Sought: the share of Nb replaced by Ta at which the mean nearest-neighbour distance of NbGe2 (P6_222) reaches 2.7146 Å, within 0.0007 Å. This is answered by calculations with optB88-vdW in CP2K 2026.2. Runs are restricted to the settings 0, 33.3, 66.7 and 100 %.

First, 33.3 % is tried, giving 2.7062 Å. The result falls short of the target. To learn the direction, a second run is made at 0 %. It gives 2.7146 Å. With this, the target of 2.7146 Å is matched within the tolerance. The search ends here.